The question was at which strain along [110] under uniaxial stress the volume per atom of TaSiGe (I4mm) reached 15.83 Å³, within 0.03 Å³. It was answered with PBE calculations in GPAW. Runs were available for -2, -1, 0, +1 and +2 %, and only for these.

Starting at -1 %, the calculation returned 15.51 Å³. +1 % was run next and gave 15.75 Å³. It lay on the side indicated by physics, since stretching a crystal usually gives it more volume and the value so far had been too low. From the last two runs, a linear estimate placed the target near +1.7 %. Since +2 % was the closest available setting, it was used, giving 15.88 Å³. For the target of 15.83 Å³, the search stopped at the neighbouring settings +1 % and +2 %, whose results lay on opposite sides of it and outside the tolerance. Of these, +2 % came closer, with 15.88 Å³. A straight-line estimate between the two gave about +1.6 %.